# Reaching a set band gap in SiO2 (P3_221) by adjusting the biaxial strain in the (0001) plane

For SiO2 (P3_221), the biaxial strain in the (0001) plane is varied until the band gap reaches 6.276 eV within 0.010 eV. Each run is a PW91 calculation in GPAW 26.7.0. The geometries come from an earlier relaxation with LDA. At present, the runs are limited to -1.6, -0.8, 0, +0.8 and +1.6 %.

At 0 %, the starting run gives 6.207 eV. The value is below the target. With only one run, the direction is not yet known, so +1.6 % is tried next and gives 6.109 eV.

A linear estimate from the previous two runs gives about -1.13 %. Next comes -0.8 %, the nearest available setting, with 6.256 eV. Since the direction was right but the step too small, -1.6 % comes next, with 6.304 eV. No setting meets the tolerance. The target of 6.276 eV lies between the results for -1.6 % and -0.8 %, which are neighbouring settings, but neither is close enough. The closer one is -0.8 %, with 6.256 eV. A straight line between the two results reaches the target at about -1.13 %.